Problem: at which share of C replaced by N does the lattice parameter a of C (P6_3/mmc) reach 2.466 Å, within 0.001 Å? Calculations with rev-vdW-DF2 in VASP answer this. The set of settings for which results can be obtained is limited to 0, 2.08, 3.57 and 6.25 %.

A first calculation at 6.25 % returns 2.456 Å. The first run lies at a limit of the range, and its result is too low. Only one direction is left. The run at 2.08 % gives 2.463 Å. From the last two runs, a straight line puts the target near 0.3 %. Taking the closest setting, 0 %, gives 2.466 Å. The result lies within the tolerance, and the search stops here, after three runs.